This search looks for the strain along [100] under uniaxial stress that gives Zr2Ni (I4/mcm) a mean nearest-neighbour distance of 2.70 Å. The tolerance is 0.01 Å. Each run uses PET-MAD-S 1.6 in UPET 0.3.1. Settings are fixed in advance. They are -4.5, -3, -1.5 and 0 %, and runs are possible at these only.

First run: at 0 %, the value is 2.72 Å.
The value so far is too high. It is known that stretching a crystal usually moves its atoms apart. The next setting is therefore -3 %. It gives 2.68 Å.
A linear estimate from the last two runs points to about -1.5 %. The closest setting that can be used is -1.5 %. The result there is 2.70 Å.
The result meets the target of 2.70 Å within the tolerance. The search stops after three runs.